### Selecting among crystals that contain strontium by their effective hole masses

Among 12 crystals that contain strontium, I look for an effective hole mass of 0.80 mₑ within 0.04 mₑ. Each candidate is calculated in turn with PBEsol in FLEUR MaX-R8.1.

Earlier calculations give the band gap for each candidate, as summarised below.

\begin{tabular}{lrr}
\hline
candidate & structure & band gap (eV) \\
\hline
BaSrZr2O6 & Fm-3m & 3.227 \\
SrLi4Se2I2 & P4/mmm & 2.006 \\
Sr4As2O & I4/mmm & 1.087 \\
SrO & rock salt & 3.196 \\
SrTiGaIr & F-43m & 0.397 \\
BaSrTi2O6 & Fm-3m & 1.810 \\
CsSr2AsCl2 & P-6m2 & 0.475 \\
Sr3SO2 & P-3m1 & 2.135 \\
Sr2HfSnO6 & P4/m & 3.572 \\
Sr2H2BrCl & P4mm & 3.677 \\
NaSrP & P-62m & 1.261 \\
SrF2 & fluorite & 6.892 \\
\hline
\end{tabular}

I guide the selection by a trend seen in earlier results for crystals that contain strontium: a larger band gap mostly comes with a larger effective hole mass.

The first candidate is CsSr2AsCl2, for which I obtain 0.68 mₑ. Too low. A crystal with a larger band gap comes next, namely Sr4As2O at 1.087 eV, which gives 0.35 mₑ. The value for Sr4As2O runs against the expected trend, so I cannot rely on the band gap alone. With the result below the target, I move to BaSrZr2O6, whose band gap of 3.227 eV is larger. The calculation gives 1.23 mₑ. The last two results, joined by a straight line, place the target at a band gap of roughly 2.181 eV. I take Sr3SO2, whose band gap of 2.135 eV is closest, and obtain 0.74 mₑ. With the result below the target, I move to SrO, whose band gap of 3.196 eV is larger. The calculation gives 0.82 mₑ. I therefore take this crystal as the one I was looking for, since its result meets the target within the tolerance. In total I made five runs.